Step by step: choosing the biaxial strain in the (0001) plane for a wanted in-plane stress in MgZnSn2O6 (R3)

The task: find the biaxial strain in the (0001) plane at which MgZnSn2O6 (R3) has an in-plane stress of -4.5 GPa, give or take 0.8 GPa. Calculations with MACE-MPA-0, run in MACE 0.3.16, will answer it. Keep in mind that runs can only be done at the following settings: -2.4, -1.2, +1.2 and +2.4 %.

As a first run, we take +2.4 %. This gives 7.5 GPa. So far the value is too high. Since more stretching needs more tensile stress, the next setting should lie on the side this points to, so we try -1.2 %. It gives -4.1 GPa. This result is close enough to the target of -4.5 GPa, and the search stops here after two runs.